Here we search among 15 crystals of space group I-42d for a crystal with a band gap of 2.424 eV, give or take 0.100 eV. Each candidate is calculated separately with r2SCAN in the unnamed code.

Before we start, it helps to look at what earlier calculations tell us. The following table gives the mean nearest-neighbour distance for each candidate.

| candidate | mean nearest-neighbour distance (Å) |
|---|---|
| ZnGeSb2 | 2.637 |
| Hg2TeSe | 2.728 |
| GaCuS2 | 2.294 |
| CdSnP2 | 2.537 |
| AlInP2 | 2.419 |
| MgGeN2 | 1.922 |
| CdSiAs2 | 2.436 |
| SnO2 | 1.943 |
| BePbN2 | 1.897 |
| InAgS2 | 2.501 |
| TlCuSe2 | 2.487 |
| AgPN2 | 1.831 |
| MgGeP2 | 2.384 |
| InAlSb2 | 2.716 |
| CaLa2Te4 | 3.216 |

Earlier work on crystals of space group I-42d shows a trend that helps here, since a larger mean nearest-neighbour distance tends to come with a smaller band gap. Following this trend, we can pick the next candidate more sensibly. A first calculation for InAlSb2 gives 1.010 eV. Since the result is too low, the next candidate should have a smaller mean nearest-neighbour distance. GaCuS2, at 2.294 Å, gives 1.251 eV. This is too low, so we next try a crystal with a smaller mean nearest-neighbour distance: AgPN2, whose mean nearest-neighbour distance is 1.831 Å. It gives 2.362 eV. We have found a suitable crystal: AgPN2, with 2.362 eV, after three runs in total.